We ask which of 10 crystals of space group P-6m2 has a transverse speed of sound of 2.36 km/s, within 0.01 km/s, and calculate the transverse speed of sound one candidate at a time with EAM in LAMMPS. The table lists the mean atomic mass of each candidate, which is already known.

| candidate | mean atomic mass (u) |
|---|---|
| Ag3Pd | 108 |
| CoNi2Pd | 71 |
| Ni3Pd | 71 |
| Co2AgPd | 83 |
| CoNiPd | 75 |
| FeCo2Ni | 58 |
| Co3Cu | 60 |
| CoCu7 | 63 |
| Co2NiPd | 71 |
| Co3Pd | 71 |

Earlier results for crystals of space group P-6m2 show that those with a higher mean atomic mass mostly have a lower transverse speed of sound. This guides the choice of candidates.

1. The search starts with CoNiPd and yields 2.20 km/s.
2. The result falls short of the target. We therefore pick CoCu7, whose mean atomic mass is lower at 63 u, and obtain 2.36 km/s.

It is the crystal the search is after, so no further candidate is checked.